Which of the crystals of four elements has the wanted onset of strong absorption

Calculations with PBEsol in GPAW 26.7.0 are used to find which of 9 crystals of four elements reaches an onset of strong absorption of 4.29 eV, within 0.07 eV. We go through the candidates one by one. Earlier calculations give the minimum direct gap of each candidate. The table below lists these values.

```
candidate   structure  minimum direct gap (eV)
Y2TaNbO8           P2                     3.79
Ba2TaBiO6        C2/m                     2.39
HfSnPb2O6      P4/mmm                     2.41
Lu2NbVO8           C2                     2.59
Mg5HgSe2S4       P3m1                     1.27
ScAg2BiS4        P2/m                     1.16
ZrSnPb2O6      P4/mmm                     2.35
BaSrBi2O6          Cm                     0.98
CaNbVO6            Cm                     2.59
```

We can make use of earlier results for crystals of four elements. In those, the minimum direct gap and the onset of strong absorption mostly rise together, so a larger minimum direct gap points to a higher onset of strong absorption. Our first calculation is for Ba2TaBiO6. The onset of strong absorption is 3.13 eV. That is too low, so next we pick a crystal with a larger minimum direct gap: Y2TaNbO8, at 3.79 eV. It gives 4.30 eV. This is within the tolerance of the target, so this crystal is the one we were looking for.